At what thickness of a film with (100) faces does the density of states near the Fermi level of WMoSi4 (C2/m) reach 1.14 states/eV per atom, within 0.04 states/eV per atom? We answer this with calculations using PBEsol in GPAW 26.7.0. Only the following settings are available for runs: 3.9, 7.8, 11.7 and 15.6 Å.

The run at 15.6 Å comes first and gives 0.31 states/eV per atom. An initial calculation at the limit of the range gave a value below the target. Only settings in one direction are therefore left, and 11.7 Å follows with 0.42 states/eV per atom. The last step went the right way but not far enough, so we go further, to 3.9 Å. This gives 1.13 states/eV per atom. This result is close enough to the target of 1.14 states/eV per atom, and we stop here after three runs.